Mg4ZnCdO6 (Pm): the biaxial strain in the (001) plane that gives the wanted in-plane stress

The biaxial strain in the (001) plane at which the in-plane stress of Mg4ZnCdO6 (Pm) reaches 3.227 GPa, within 0.400 GPa, is sought by calculations with r2SCAN in the unnamed code. No settings other than -1, -0.5, +0.5 and +1 % were considered in the runs.

The search is started at -1 %, which gives -3.776 GPa. The result is too low, and more stretching needs more tensile stress. The next setting is therefore +0.5 %, for which 1.682 GPa is obtained.

Linear estimation from the last two results gives about +0.92 %. At +1 %, the nearest setting available, 3.369 GPa is obtained. The target of 3.227 GPa is met within the tolerance, and the search is stopped.

All runs described above are listed below in the order in which they were made.

```
strain (%)  in-plane stress (GPa)
-1                         -3.776
0.5                         1.682
1                           3.369
```